The aim is to find, among 11 crystals of space group P3m1, one with an elastic constant C12 of 46 GPa, within 1 GPa. Candidates are calculated one by one with MACE-MPA-0+D3(BJ) in MACE. Earlier calculations give the mean nearest-neighbour distance of each candidate:

\begin{tabular}{lr}
\hline
candidate & mean nearest-neighbour distance (Å) \\
\hline
BeCdSeS & 2.24 \\
GeSeS & 2.47 \\
Al4GaInN6 & 1.91 \\
MgZnCd2S4 & 2.44 \\
GaInSb2 & 2.70 \\
SnSeS & 2.63 \\
SiSeS & 2.36 \\
AlGaInSb3 & 2.68 \\
Zr5SeS9 & 2.57 \\
Sn4SeS7 & 2.58 \\
Zn2Cd2TeSe2S & 2.51 \\
\hline
\end{tabular}

Within crystals of space group P3m1, earlier results indicate that the elastic constant C12 is mostly lower where the mean nearest-neighbour distance is larger. This guides which candidate comes next.

For AlGaInSb3, the first candidate, the elastic constant C12 comes out as 36 GPa. The value falls short of the target, which points to a smaller mean nearest-neighbour distance. Sn4SeS7, with 2.58 Å, gives 46 GPa. The search ends here. This crystal meets the target of 46 GPa.